**Matching a target elastic constant C11 within crystals with the antifluorite structure**

We search 12 crystals with the antifluorite structure for an elastic constant C11 of 27 GPa within 3 GPa, computing one candidate at a time with PET-OMAD-S in UPET 0.3.1.

We start from known values. The next table gives the volume per atom of each candidate from earlier work.

```
candidate  volume per atom (Å³)
Na2Se                      26.0
Ca2Si                      29.6
Hg2Ge                      23.7
Ag2Pt                      19.6
K2Se                       36.8
K2S                        32.9
Zn2Pb                      22.8
Cu2Pt                      15.6
Mg2Ge                      21.4
Na2O                       14.2
Na2S                       23.0
Rb2Se                      41.9
```

Past results for crystals with the antifluorite structure guide the search. In these crystals a larger volume per atom mostly means a lower elastic constant C11.

1. You start with Zn2Pb, which gives 46 GPa.
2. The result lies above the target. You move to a larger volume per atom and pick Na2Se (26.0 Å³), which yields 42 GPa.
3. A straight line through the last two results puts the target at a volume per atom of about 38.0 Å³. Of the candidates left, K2Se comes nearest with 36.8 Å³, and it gives 28 GPa.

That matches the target of 27 GPa, and the search ends after three runs.